To determine the biaxial strain in the (001) plane that gives HfNF (P-1) a band gap of 2.933 eV (within 0.007 eV), I performed calculations with PBE in SIESTA. The available data are limited to the settings -1, 0, +1 and +2 %.

The first run, at +1 %, gives 2.873 eV. This is too low. Since one run does not tell me in which direction to move, I made a second run at -1 %, which gives 2.931 eV. With this result inside the tolerance, no further runs are needed. The search took two runs.